**Reaching a set mean nearest-neighbour distance in HfPbO3 (R3m) by changing the biaxial strain in the (0001) plane**

The question is at which biaxial strain in the (0001) plane the mean nearest-neighbour distance of HfPbO3 (R3m) reaches 2.1386 Å, within 0.0008 Å. We answer it with PET-OMat-S calculations in UPET 0.3.1. The settings we can actually compute are -1, 0, +1 and +2 %, and no others.

Starting from +1 %, we obtain 2.1330 Å.

So far the result is too low. The physics helps here: stretching a crystal usually moves its atoms apart. Following that, we run +2 % and obtain 2.1391 Å.

That is inside the tolerance. No further runs are needed.